# Matching a required mean nearest-neighbour distance within crystals of space group P6_3/mmc

This entry searches 9 crystals of space group P6_3/mmc for a mean nearest-neighbour distance of 2.442 Å within 0.020 Å, calculating one candidate at a time by PBEsol in the unnamed code.

The table below gives the known mean atomic mass of all candidates.

```json
[
  {"candidate": "NaSb", "mean atomic mass (u)": 72},
  {"candidate": "CsVBr3", "mean atomic mass (u)": 85},
  {"candidate": "Ta2Al3Ni", "mean atomic mass (u)": 84},
  {"candidate": "Cr3Sn", "mean atomic mass (u)": 69},
  {"candidate": "TaCr2", "mean atomic mass (u)": 95},
  {"candidate": "LiSiPb", "mean atomic mass (u)": 81},
  {"candidate": "SrO", "mean atomic mass (u)": 52},
  {"candidate": "Rh3Mo", "mean atomic mass (u)": 101},
  {"candidate": "Ti2SiN", "mean atomic mass (u)": 34}
]
```

The choice is guided by a trend seen earlier for crystals of space group P6_3/mmc. Where the mean atomic mass is higher, the mean nearest-neighbour distance is mostly larger as well. Beginning with Rh3Mo, I get 2.668 Å. Too high. I therefore pick LiSiPb, whose mean atomic mass is lower at 81 u, and obtain 2.880 Å. Contrary to the rule of thumb, LiSiPb lands further from the target. The mean atomic mass evidently does not decide everything, and the search goes on. To bring the value down I take Ti2SiN, whose mean atomic mass of 34 u is lower. It yields 2.211 Å. Drawing a straight line through the two latest results, I expect the target at a mean atomic mass of roughly 50 u. Among those left, SrO, at 52 u, is nearest, and I obtain 2.445 Å. So this is the crystal the search was meant to find.